Among 13 crystals that contain hafnium, which reaches a band gap of 3.298 eV to within 0.100 eV? Calculations with GPAW at the PBEsol level, one crystal at a time, decide it.

Each candidate's formation energy, from earlier calculations:

| candidate | formation energy (eV/atom) |
|---|---|
| Ca2HfSnO6 (Pmm2) | −2.752 |
| SrHfNb2O8 (Cm) | −2.981 |
| ZrHf2TiO8 (I-42m) | −3.413 |
| HfTi2MoSi4 (Pm) | −0.692 |
| Zr2HfTiNb2N6 (Amm2) | −1.671 |
| Hf2TiSiO8 (Pm) | −3.095 |
| ZrHfTeSeS2 (C2) | −0.935 |
| HfSnSe4 (I4_1/a) | −0.698 |
| HfAuGe (I4/mmm) | −0.502 |
| HfTiGe2O8 (Pmm2) | −2.327 |
| ZrHfPb2O6 (Amm2) | −2.550 |
| HfAl8Co4 (I4/mmm) | −0.502 |
| SrHf5 (P2/m) | 0.357 |

Earlier results for crystals that contain hafnium show that those with a higher formation energy mostly have a smaller band gap, which guides the choice.

The search begins with SrHfNb2O8, at 2.813 eV.

Since the value is too low, we pick ZrHf2TiO8 with its lower formation energy (−3.413 eV/atom) and obtain 3.349 eV.

This lies close enough to the target of 3.298 eV, which makes this crystal the answer.